Which of the crystals of three elements meets the mean nearest-neighbour distance target

Target: a mean nearest-neighbour distance of 2.48 Å, within 0.03 Å, among 11 crystals of three elements. Calculations run one candidate at a time, with LDA in SIESTA 5.4.2.

For guidance, the known mean atomic mass of all candidates:

| candidate | structure | mean atomic mass (u) |
|---|---|---|
| Zn2Cd3S5 | I4/mmm | 63 |
| Al3B5Sb8 | Imm2 | 69 |
| SiGeO4 | P6_3mc | 27 |
| MgHgO2 | P3m1 | 64 |
| W2SnS6 | P3m1 | 75 |
| CoSbS | P2_13 | 71 |
| Sc3NiC4 | Immm | 30 |
| Zn2NiCu | P4/mmm | 63 |
| ZrZnCu2 | Heusler | 71 |
| InNiSn2 | P-6m2 | 103 |
| HgPbS2 | R-3m | 118 |

For crystals of three elements, earlier calculations found a larger mean nearest-neighbour distance mostly where the mean atomic mass is higher. The next candidate is picked on that basis.

The search begins with InNiSn2, whose mean nearest-neighbour distance is 2.64 Å. That is too high, so the next candidate should have a lower mean atomic mass: W2SnS6, with 75 u, which gives 2.46 Å. That matches the target of 2.48 Å within the tolerance. Search done after two runs.